We're looking among 10 crystals that contain bromine for one with a volume per atom of 33.8 Å³, to within 0.7 Å³. We work through them one by one, using PBEsol in Quantum ESPRESSO.

Here's the mean atomic mass of each candidate, which we already know:

\begin{tabular}{lr}
\hline
candidate & mean atomic mass (u) \\
\hline
KAgBr2 (P-3m1) & 76.7 \\
KHgBr3 (cubic perovskite) & 95.9 \\
CaTlBr3 (cubic perovskite) & 96.8 \\
Zn3Br4F2 (I4/mmm) & 61.5 \\
MnNiBr4 (P4/nbm) & 72.2 \\
Ti2BrNF2 (Pmmm) & 37.9 \\
La2Br3Cl3 (P-6) & 78.0 \\
CuBr (zinc blende) & 71.7 \\
Cs2CdPbBr6 (Fm-3m) & 106.5 \\
Cu5Br4F (I4/mmm) & 65.6 \\
\hline
\end{tabular}

So to pick the next candidate, we lean on what earlier results show for crystals that contain bromine: those with a higher mean atomic mass mostly have a larger volume per atom.

Starting with KAgBr2, the result is 28.0 Å³. Since the result is below the target, we pick KHgBr3 with its higher mean atomic mass of 95.9 u. That gives 33.3 Å³. So this is the crystal we were looking for.